### Pressure needed for a chosen mean nearest-neighbour distance in HfSeS (P-3m1)

At what pressure does the mean nearest-neighbour distance of HfSeS (P-3m1) reach 2.535 Å, within 0.002 Å? Calculations with LDA in VASP were used to find out. Calculations are available only at the following settings: 0, 2, 4 and 8 GPa.

Starting from 0 GPa, the first result is 2.574 Å. The value so far is too high. Since pressure usually brings the atoms closer together, the next setting to try is 2 GPa, which gives 2.563 Å. A straight line through the last two runs reaches the target at about 7.1 GPa. The nearest available setting is 8 GPa, which gives 2.535 Å. That is close enough to the target of 2.535 Å, and the search ends.